Which of 12 crystals of space group P2_1 has a mean nearest-neighbour distance of 1.631 Å, within 0.030 Å, is determined with MACE-MPA-0+D3(BJ) in MACE, the mean nearest-neighbour distance being calculated for one candidate at a time.

Each candidate is listed below with its mean atomic mass, known in advance.

| candidate | mean atomic mass (u) |
|---|---|
| ZrHfO4 | 55.62 |
| Co2SiGe | 54.65 |
| Cd3Se3O10 | 45.88 |
| NiRuSi2 | 53.98 |
| TiP2O7 | 22.18 |
| SiGeO4 | 27.45 |
| SiGeN2O | 28.95 |
| ZrTiO4 | 33.85 |
| CaLiGeHO4 | 23.08 |
| Hf2AsBrO2 | 90.63 |
| YAlGaN3 | 37.94 |
| PtRuSiGe | 99.22 |

Earlier results for crystals of space group P2_1 indicate that a higher mean atomic mass mostly comes with a larger mean nearest-neighbour distance, and the candidates are chosen with this in mind. For SiGeN2O, taken first, the mean nearest-neighbour distance is found to be 1.702 Å. This is too high, so a crystal with a lower mean atomic mass is taken next: CaLiGeHO4, with 23.08 u. It gives 1.638 Å. This crystal matches the target of 1.631 Å, and the search is stopped.